Our question is which of 8 films with (0001) faces has a work function equal to 4.511 eV, within a tolerance of 0.040 eV. We answer it by calculating one candidate at a time, with r2SCAN in the unnamed code. The following table gives the mean nearest-neighbour distance for every candidate. These values were obtained in earlier calculations.

```
candidate       crystal structure                     film  mean nearest-neighbour distance (Å)
Nb3S4(0001)                P6_3/m                    8.4 Å                               2.4259
TaAlGe(0001)                    –   9 Å, Al at the surface                               2.6357
Os(0001)                      hcp                   13.0 Å                               2.6252
Co(0001)                        –  10 Å, Co at the surface                               2.4222
Al4CoIr2(0001)               R-3m                   13.3 Å                               2.4837
Ag3Au2(0001)                 R-3m                   11.8 Å                               2.8964
InAuSn(0001)                 R-3m                   15.3 Å                               2.8502
Ni3S2(0001)                   R32                    4.8 Å                               2.1782
```

Within films with (0001) faces, earlier results show that the work function is mostly smaller when the mean nearest-neighbour distance is larger. This observation guides the choice that follows.

To begin with, we calculate Os(0001) and find a work function of 5.383 eV. We are above the target, so we look for a larger mean nearest-neighbour distance. The choice falls on Ag3Au2(0001), with 2.8964 Å, which gives 4.546 eV. With this result we have found the crystal we were looking for, and no further candidates need to be examined.